The task in this exercise is to find the biaxial strain in the (001) plane that brings the basal-plane Drude plasma energy of Ir (fcc) to 10.537 eV, to within 0.020 eV, using optB88-vdW as implemented in SIESTA. Calculations are available only at the following settings: -3, -1.5, +1.5 and +3 %.

The first run, at +3 %, gives 10.214 eV. Here the first result is too low, and it came from an extreme setting. That leaves settings on one side only. Taking +1.5 % next, we obtain 10.381 eV. That step went the right way but not far enough, so the next run is at −1.5 %, further on. It gives 10.550 eV. With this result inside the tolerance, the search ends after three runs.